**Which of the crystals of three elements has the required effective electron mass**

Target: an effective electron mass of 0.37 mₑ, within 0.03 mₑ. Candidates: 15 crystals of three elements. Method: LDA in CP2K, one crystal per run. The structures used here were first relaxed with r2SCAN+D3(BJ). The tabulated values were then calculated on those fixed structures. Earlier calculations give the following values of band gap for the candidates:

```
candidate  structure  band gap (eV)
ScSiSe3          R-3          1.126
ZnGe2H6       P2_1/c          2.362
In2Ge4O11        P-1          0.929
Al3B5N8        P-6m2          2.578
MoSeS          P-3m1          0.558
ScB5N6         P-62m          2.216
MgSn5O6         P4mm          0.475
Ga4Se3S           Cm          0.857
Al4Se3S         P3m1          1.086
Ga4Se3S         P3m1          0.815
InB6N7          Fmm2          2.778
AlB5N6         P-62m          3.673
GaB5N6         P-62m          3.709
B2PN            Amm2          0.996
Mo2TeS3           Cm          0.753
```

Among crystals of three elements, a larger band gap has mostly gone with a larger effective electron mass in earlier results, and this guides which candidate to try next.

The first candidate is Mo2TeS3, and its effective electron mass comes out at 0.72 mₑ. That is above the target, so the next candidate should have a smaller band gap: MgSn5O6, whose band gap is 0.475 eV. It gives 0.37 mₑ. This is close enough to the target, and the search among the candidates ends here after two runs.